Calculations with PBE in GPAW seek the pressure at which the lattice parameter a of WSnO5 (Pm) equals 3.7621 Å, within 0.0100 Å. The possible settings are 0, 5, 10, 15 and 20 GPa. Values between them were not calculated.

The search starts at 0 GPa. This gives 3.8238 Å. The result so far was too high. Since pressure usually shortens the lattice parameters, the next run used 10 GPa. It gave 3.7107 Å. A straight line through the last two runs reaches the target at about 5.5 GPa. The nearest available setting is 5 GPa. It gives 3.7603 Å. This is close enough to the target. The search took three runs in all.